This experiment determines, with PET-OMAD-S+D3(BJ) in UPET, the strain along [1-100] under uniaxial stress at which Zn6Te5Se (P3m1) has a volume per atom within 0.02 Å³ of 25.97 Å³. The protocol allows calculations at -2, -1, 0, +1 and +2 % and at no intermediate or further settings.

Run 1, at 0 %, gives 26.08 Å³. The current result is too high. It is known that stretching a crystal usually gives it more volume, so the search moves to -2 %, where the value is 25.88 Å³. On a linear estimate the target lies at about -1.1 %. Of the settings available, -1 % is nearest. It gives 25.98 Å³. This is within the tolerance, and the search ends.

The table below records every run in the sequence in which it was made.

| strain (%) | volume per atom (Å³) |
|---|---|
| 0 | 26.08 |
| -2 | 25.88 |
| -1 | 25.98 |